The strain normal to the plane of Ba2CaMoO6 (Fm-3m) depends on the biaxial strain in the (001) plane. We look for the biaxial strain in the (001) plane at which it equals 1.8 %, within 0.2 %. All runs use PBE in SIESTA 5.4.2. Only the settings -3, -1.5, +1.5 and +3 % are available for the calculations.

Step 1: run at +1.5 %. The value is -0.7 %. Physics helps here: a crystal that is stretched in a plane usually gets thinner across it. The current value is too low. So we move to -1.5 %. Its result is 0.8 %. A straight line through the last two runs reaches the target at about -3.5 %. The nearest available setting is -3 %. It gives 1.7 %. The value matches the target within the tolerance. The search is complete after three runs.